Among 11 sheets that contain chlorine, one with an electron affinity of 5.040 eV is sought, within 0.100 eV. The electron affinity comes from rVV10 runs in the unnamed code, one candidate after the other. Known values of the band gap, from earlier calculations:

| candidate | form | band gap (eV) |
|---|---|---|
| MgCl2 | 3 layers | 5.39 |
| MnNiBr2Cl2 | 2 layers | 0.22 |
| CaCl2O4 | 2 layers | 2.42 |
| CoCl2 | 5 layers | 0.51 |
| TiGaCl6 | single layer | 0.31 |
| MnCl3 | 2 layers | 0.39 |
| FeCl3 | 2 layers | 0.36 |
| CrClO | 2 layers | 0.78 |
| CdNiCl4 | single layer | 1.44 |
| CrCl3 | 2 layers | 1.79 |
| MnZnCl4 | single layer | 1.71 |

Earlier results for sheets that contain chlorine show that those with a larger band gap mostly have a smaller electron affinity. This guides the choice of candidate.

The search starts with TiGaCl6, which gives 5.370 eV.

Too high. Next comes CrClO, with a larger band gap of 0.78 eV. Result: 5.091 eV.

The result lies within the tolerance, so this is the crystal being sought.